## Crystals that contain oxygen: screening by refractive index

For 8 crystals that contain oxygen, the question is which one has a refractive index of 1.961 within 0.020. Runs use PBEsol with the unnamed plane-wave code, one crystal at a time. The table lists the minimum direct gap of every candidate, taken from earlier calculations.

| candidate | structure | minimum direct gap (eV) |
|---|---|---|
| KHf2BiO6 | I-42m | 2.469 |
| KNbO3 | R-3 | 4.038 |
| Ca2TaAlO6 | Fm-3m | 3.592 |
| CsBe2BO3F2 | R32 | 6.073 |
| TaNbAg2O6 | R-3 | 1.504 |
| Ba2ZrGeO6 | P4/mmm | 2.058 |
| MgZnO2 | Pmc2_1 | 2.029 |
| KNbO3 | R3m | 3.050 |

The candidates are crystals that contain oxygen. Earlier results for crystals that contain oxygen indicate that a larger minimum direct gap mostly comes with a lower refractive index, and this guides which candidate is tried.

Starting with TaNbAg2O6, the calculated refractive index is 2.770. Too high: the search moves to a larger minimum direct gap, choosing KNbO3 (R-3) (4.038 eV). The result is 1.963. The value lies within the tolerance, so this crystal is the answer to the search.